At which strain along [111] under uniaxial stress does the volume per atom of InP (zinc blende) reach 25.15 Å³, within 0.01 Å³? This was determined with Vashishta calculations in LAMMPS 22 Jul 2025. Runs are restricted to -1.5, -1, -0.5 and 0 %.

At 0 %, the initial value is 25.26 Å³. Given that stretching a crystal usually gives it more volume, and that the value so far is too high, the next setting is −0.5 %. It gives 25.21 Å³. A straight line through the last two runs reaches the target at about −1.10 %. The nearest available setting is −1 %, which gives 25.15 Å³. This lies within the tolerance, so the search ends here.